We searched for the biaxial strain in the (100) plane that brought the density of Ta2NbCN2 (Pm) to 11.1 g/cm³, to within 0.1 g/cm³, using PET-OMat-S calculations in UPET. Only a fixed set of settings was available for the simulations: -1.5, 0, +1.5 and +3 %.

Starting at 0 %, the calculation returned 11.6 g/cm³.

The value so far was too high. Since stretching a crystal usually lowers its density, the next run used +3 %, which gave 11.1 g/cm³.

That was close enough to 11.1 g/cm³, and the search ended after two runs.